For SnPbTeSe (R3m), the biaxial strain in the (0001) plane is sought at which the volume per atom equals 28.423 Å³ to within 0.040 Å³. The volume per atom is calculated with LDA using CP2K. The accessible settings are limited to -3.6, -2.4, -1.2 and 0 %, and the answer is therefore confined to these values.

The initial run at 0 % returned 28.745 Å³.

It is known that stretching a crystal usually gives it more volume. As the present value is too high, the search moved to -1.2 %, which gave 28.427 Å³. This result falls within the accepted tolerance around the target of 28.423 Å³. No further setting was tested.